### The lattice parameter a of CaMg2Bi2 (P-3m1) as a function of the pressure

The question here is which pressure brings the lattice parameter a of CaMg2Bi2 (P-3m1) to 4.677 Å within 0.006 Å, and we address it with PET-OMAD-S in UPET. Runs were possible at 0, 1, 2 and 4 GPa and at no other settings, which limits the question to these points.

The first run, at 1 GPa, gives 4.693 Å. The value so far was too high. Because pressure usually shortens the lattice parameters, the next run used 4 GPa, which gave 4.605 Å. A linear estimate from the last two runs points to about 1.5 GPa, so we run at 2 GPa, the closest available setting, and obtain 4.662 Å. Neither 1 GPa nor 2 GPa meets the target within the tolerance, even though these neighbouring settings give results on either side of 4.677 Å. The smaller deviation belongs to 2 GPa, which gives 4.662 Å, while a straight line between the two results reaches the target near 1.5 GPa.